Among 10 crystals of space group P3m1, one with a maximum zone-centre phonon frequency without LO shift of 709.87 cm⁻¹, to within 30.00 cm⁻¹, is sought. Each candidate is calculated in turn with PET-OMAD-S in UPET. The table lists the mean nearest-neighbour distance of each candidate from earlier calculations.

| candidate | mean nearest-neighbour distance (Å) |
|---|---|
| TiTaSi | 2.699 |
| Mg3Sn3SeS5 | 2.711 |
| CuAgPdSb | 2.648 |
| CaGaGeH | 2.080 |
| AlGa5PN5 | 1.965 |
| Ti2VCN2 | 2.072 |
| TaWCO | 2.027 |
| Ga2InBiP2 | 2.431 |
| NbSi7C8 | 1.902 |
| WSi2GeO8 | 1.696 |

For crystals of space group P3m1, earlier results link the mean nearest-neighbour distance to the maximum zone-centre phonon frequency without LO shift: where the mean nearest-neighbour distance is larger, the maximum zone-centre phonon frequency without LO shift is mostly lower. The choice of candidates follows this.

A first calculation for CuAgPdSb yields 202.56 cm⁻¹. This is too low, so a crystal with a smaller mean nearest-neighbour distance is next: CaGaGeH, at 2.080 Å. It gives 1177.51 cm⁻¹. By a straight line through the two latest results, the target lies near a mean nearest-neighbour distance of 2.352 Å. The nearest remaining candidate is Ga2InBiP2, with 2.431 Å, which gives 344.24 cm⁻¹. Closest result: Ga2InBiP2, with 344.24 cm⁻¹. According to the results and the search rule, the wanted mean nearest-neighbour distance lies between 2.080 Å and 2.431 Å. None of the untried candidates has a value there.